### The pressure required for a target lattice parameter a in Al2CoRu (Heusler)

We sought the pressure at which the lattice parameter a of Al2CoRu (Heusler) reaches 5.66 Å within 0.01 Å, using PBEsol calculations in Quantum ESPRESSO. Calculations are available only at the following settings: 0, 5, 10, 15 and 20 GPa.

We began at 0 GPa, which yields 5.81 Å. Because pressure usually shortens the lattice parameters, a value that is too high indicates on which side the target lies. The next run was therefore made at 10 GPa and yielded 5.73 Å. From a linear estimate based on the last two runs, the target should be reached near 18.8 GPa. The run at 20 GPa, the nearest available setting, gives 5.66 Å. This lies within the tolerance of the target value, and the search therefore stops here.